Choosing the strain along [001] under uniaxial stress to tune the uniaxial stress of Al5Sb2As2P (Cm)

We searched for the strain along [001] under uniaxial stress that brings the uniaxial stress of Al5Sb2As2P (Cm) to -2.894 GPa within 0.300 GPa, using PET-MAD-S 1.6 in UPET 0.3.1. The possible settings are -2.4, -1.2, +1.2 and +2.4 %, and no others.

A first calculation at -1.2 % yields -1.389 GPa. The value so far is too high. Since more stretching needs more tensile stress, the next setting is -2.4 %, which gives -2.784 GPa. The target, -2.894 GPa, is met within tolerance, and the search ends.